**Finding the strain along [0001] under uniaxial stress that gives GaB3Sb2As2 (P3m1) a set uniaxial stress**

The task was to find the strain along [0001] under uniaxial stress that brought the uniaxial stress of GaB3Sb2As2 (P3m1) to −2.3 GPa, within 0.3 GPa. Calculations were done with SevenNet-l3i5 in SevenNet. Only the settings -1.6, -0.8, +0.8 and +1.6 % were accessible to the calculations.

At +0.8 %, the first result was 1.3 GPa. So far the value had been too high. As more stretching needs more tensile stress, the search continued at −1.6 %, where the result was −2.8 GPa. The target lay between the results at −1.6 % and +0.8 %, so the next run was at −0.8 %, between them. It gave −1.4 GPa. The target of −2.3 GPa fell between the results of two adjacent settings, −1.6 % and −0.8 %. Neither was within the tolerance, so the search found no setting. The closest result, −2.8 GPa, came from −1.6 %. A linear estimate placed the target near −1.31 %.

The table below lists all runs described above, in the order in which they were made.

```
strain (%),uniaxial stress (GPa)
0.8,1.3
-1.6,-2.8
-0.8,-1.4
```